A search among crystals of four elements for a crystal with a given Young's modulus

Aim of this experiment: find, among 14 crystals of four elements, one with a Young's modulus of 130 GPa (tolerance 7 GPa). Method: PET-OMat-S in UPET, one candidate after the other.

Previous calculations provide the volume per atom of all candidates, and we summarise them in the table that follows.

```
candidate    structure  volume per atom (Å³)
Be2SiGeAs4         I-4                 19.83
LiZnFe2As2        Pmma                 14.43
Y2Pd2BiSb          R3m                 24.71
ZrTaInC          P-6m2                 17.02
Al2Fe6Si3Sn       P3m1                 14.16
TiAl2W3C2         P3m1                 13.49
Fe2NiCu4Pt        Amm2                 12.40
Al6BiSbAs4        C222                 26.09
Zn2FeRu3Ge2       I4mm                 13.68
TiTa2VO8          P2/m                 11.70
HfVCN           P4/mmm                 10.78
InCo3PbS2         R-3m                 16.46
Hf3Co3SiGe2        P-6                 14.97
K4SrSe2I2       P4/mmm                 47.88
```

Previous results for crystals of four elements suggest a rule we can use here: a larger volume per atom mostly comes with a lower Young's modulus. We pick candidates accordingly. Run 1: K4SrSe2I2, which gives 7 GPa. Too low. The next candidate should have a smaller volume per atom, so we take Al6BiSbAs4, whose volume per atom is 26.09 Å³. Result: 84 GPa. The last two results, on a straight line, point to a volume per atom of roughly 13.07 Å³. Among those left, TiAl2W3C2 is closest (13.49 Å³). Result: 256 GPa. Linear estimate from the last two points: a volume per atom of about 22.72 Å³. The closest remaining candidate is Y2Pd2BiSb, at 24.71 Å³, and it yields 106 GPa. Joining the two latest results by a straight line, we expect the target near a volume per atom of 22.91 Å³. We take Be2SiGeAs4, whose volume per atom of 19.83 Å³ is nearest, and obtain 127 GPa. That meets the target of 130 GPa, so the search stops with this crystal.